Pt2SiGe (Pm): share of Pt replaced by Pd required for a target bulk modulus

The bulk modulus of Pt2SiGe (Pm) is to be brought to 139.5 GPa (tolerance 0.8 GPa) by varying the share of Pt replaced by Pd. Each run uses PET-OMat-S in UPET. Runs can be set up at 25, 62.5, 87.5 and 100 %. Intermediate settings are not possible.

At 25 % the first run gives 149.6 GPa. The starting setting was the end of the available range, and its value was too high. The search can move in one direction only. Next: 87.5 %, giving 134.6 GPa. The last two runs, joined by a straight line, put the target near 67 %. At 62.5 %, the nearest setting, the result is 139.2 GPa. The target was 139.5 GPa, and this result is within tolerance. Done.